Using PBEsol in VASP 6.6.1, we calculate the minimum direct gap of 11 films with (10-10) faces that contain nitrogen one at a time until one comes to 0.667 eV, within 0.060 eV.

The mean nearest-neighbour distance of each candidate is known from earlier calculations and is listed below.

```
candidate,crystal structure,film,mean nearest-neighbour distance (Å)
Li3N(10-10),P6/mmm,15.6 Å,2.0047
Sc5AlN6(10-10),P31m,5.4 Å,2.0123
Al2Ga3SbAs3N3(10-10),P31m,5.1 Å,2.0765
ScInN2(10-10),R-3m,3.8 Å,2.1261
Al5GaN6(10-10),P31m,4.7 Å,1.8300
AlGa2N3(10-10),–,"8 Å, Al at the surface",1.8513
Sc2AlGa3N6(10-10),P31m,4.9 Å,1.9068
GaIn3N4(10-10),–,"12 Å, Ga at the surface",2.0361
Al2InN3(10-10),–,"8 Å, In at the surface",1.9001
ScGa2N3(10-10),–,"8 Å, Sc at the surface",1.9459
Ti2InN3(10-10),P-3m1,5.3 Å,1.8782
```

In earlier results for films with (10-10) faces that contain nitrogen, candidates with a larger mean nearest-neighbour distance have mostly had a smaller minimum direct gap, which points the search in a useful direction.

The search begins with Sc5AlN6(10-10), which gives 0.975 eV.

That is too high, so next we take a crystal with a larger mean nearest-neighbour distance: Al2Ga3SbAs3N3(10-10), whose mean nearest-neighbour distance is 2.0765 Å. It gives 0.706 eV.

This is the crystal we were looking for, and the search ends here.